**How the mean nearest-neighbour distance of SiC (zinc blende) depends on share of C replaced by Ge**

For SiC (zinc blende), I searched for the share of C replaced by Ge that gives a mean nearest-neighbour distance of 2.0490 Å, within 0.0300 Å. The runs used PBEsol in GPAW. I can only run it at 0, 25, 50, 75 and 100 %.

The first run, at 100 %, gives 2.4064 Å. My first run sat at the very end of the available settings. Its value came out too high. So the search can only move in one direction. I ran 75 % next. The result is 2.1477 Å. Still short of the target, though in the right direction. At 50 % the result is 2.0661 Å. This is close enough to 2.0490 Å. The search ends after three runs.